Which biaxial strain in the (100) plane gives ZrGeO4 (I4_1/a) a volume per atom of 10.305 Å³, within 0.020 Å³? Runs with PBEsol in the unnamed code settle it. The available settings are -1.6, -0.8, 0, +0.8 and +1.6 %, and no others can be run.

A run at 0 % yields 10.400 Å³. -0.8 % comes next, because stretching a crystal usually gives it more volume and the value so far is too high. It gives 10.300 Å³. Close enough to the target. Search finished after two runs. Interpolation puts the exact value of 10.305 Å³ at about -0.760 %.